# Searching among crystals that contain ruthenium for a chosen longitudinal speed of sound

The task is to pick, from 11 crystals that contain ruthenium, a crystal with a longitudinal speed of sound of 5.0 km/s within 0.1 km/s. We calculate the longitudinal speed of sound with PBEsol in the unnamed plane-wave code, one candidate at a time.

Earlier calculations give the volume per atom for every candidate, as listed in the following table.

| candidate | volume per atom (Å³) |
|---|---|
| NiRuSi4 (P4/mmm) | 13.9 |
| LuRu3Si2 (P6/mmm) | 15.5 |
| RhRu (P4/mmm) | 13.4 |
| AlCu2Ru (P-3m1) | 12.7 |
| Al6Ni3PtRu2 (P4/mmm) | 12.7 |
| Sc3AuRu2 (P4/mmm) | 16.8 |
| NbPtIrRu (P4mm) | 14.9 |
| TiCuAgRu (P4mm) | 14.3 |
| NbGaRhRu (P4mm) | 14.4 |
| ThRu2 (cubic Laves) | 18.1 |
| ThRu2Si2 (I4/mmm) | 16.9 |

The choice is guided by a trend seen in earlier results for crystals that contain ruthenium: a larger volume per atom mostly comes with a lower longitudinal speed of sound.

For RhRu, the first candidate, the result is 6.8 km/s. The result is too high. Following the rule of thumb, we pick ThRu2, which has a larger volume per atom of 18.1 Å³, and obtain 4.0 km/s. The last two results, taken along a straight line, point to a volume per atom of about 16.4 Å³. Among those left, Sc3AuRu2 with 16.8 Å³ is nearest, and it gives 5.0 km/s. This crystal is the one we were looking for, found after three runs.